Worked exercise: searching crystals that contain phosphorus for a given band gap

Among 8 crystals that contain phosphorus, one with a band gap of 1.496 eV, within 0.060 eV, is to be found. Candidates are calculated one by one with WC+SOC in GPAW. These calculations start from structures that had already been relaxed with PBE.

The table below lists the candidates with their mean atomic mass, which is already known.

```
candidate    structure  mean atomic mass (u)
Al2AsP            P3m1                  40.0
Ga2InP3         P6_3mc                  57.9
In2AsP            P3m1                  83.9
GaP        zinc blende                  50.3
Ga3SbAsP          Imm2                  72.8
Ga2AsP            P3m1                  61.3
Ga2AsP             R3m                  61.3
LaZnPO          P4/nmm                  62.8
```

We can be guided by a trend seen before in crystals that contain phosphorus: those with a higher mean atomic mass mostly have a smaller band gap.

Starting with Ga2AsP (P3m1), we find a band gap of 0.555 eV. The value falls short, which points to a crystal with a lower mean atomic mass. For Al2AsP (mean atomic mass 40.0 u) the calculation yields 1.525 eV. We have found the crystal we were looking for, which ends the search.